Tuning the minimum direct gap of GeC (P6_3/mmc) through the pressure

The aim of this part of the work was to locate the pressure for which the minimum direct gap of GeC (P6_3/mmc) equals 1.53 eV within a tolerance of 0.02 eV. The calculations were carried out with PBE0 in PySCF 2.15.1. Prior to these calculations, the crystal structures were relaxed with r2SCAN+D3(BJ). Since runs are possible only at 0, 0.5, 1, 1.5 and 2 GPa, the answer is restricted to these values.

At 0 GPa, the initial run gives 1.87 eV. With the first run at the edge of the range giving too high a value, the search could continue in one direction only, and the run at 0.5 GPa then gave 1.78 eV.

Drawing a straight line through the last two points suggests that the target is reached at roughly 1.89 GPa. At the nearest available setting, 2 GPa, the calculation yields 1.54 eV. This is close enough to the target of 1.53 eV to fall within the tolerance, which ended the search.